Task: find the strain along [0001] under uniaxial stress that gave W2Si3C5 (R3m) a density of 7.522 g/cm³, to within 0.007 g/cm³. The calculations were done with PET-OMAD-S in UPET. The available settings were -2, -1, 0, +1 and +2 %, and no calculations were made between or beyond them.

We began at -2 % and obtained 7.626 g/cm³.

At this stage the value was too high. It is known that stretching a crystal usually lowers its density. The search therefore continued with -1 %, and the result was 7.594 g/cm³.

A straight line through the last two runs reached the target at about +1.2 %. The nearest available setting was +1 %, which gave 7.526 g/cm³.

With the result inside the tolerance around the target of 7.522 g/cm³, the search finished after three runs.